**Finding the strain along [010] under uniaxial stress that gives Ta2NbVO8 (Imm2) a chosen uniaxial stress**

Calculations with PBEsol in the unnamed code seek the strain along [010] under uniaxial stress at which the uniaxial stress of Ta2NbVO8 (Imm2) equals 8.23 GPa, within 1.00 GPa. Runs can be made at -3, -1.5, +1.5 and +3 % only.

At +3 %, the first result is 10.98 GPa. The last result was too high. In general, more stretching needs more tensile stress. This led to -1.5 % as the next setting, with a result of -5.52 GPa. The target lies between the results at -1.5 % and +3 %. The next run is at +1.5 %, between the two. It gives 5.56 GPa. The results for +1.5 % and +3 % lie on either side of the target of 8.23 GPa. These two settings are neighbours, so no setting between them is available. Neither result is within the tolerance. The nearer one is +1.5 %, at 5.56 GPa. A straight line between them gives about +2.2 %.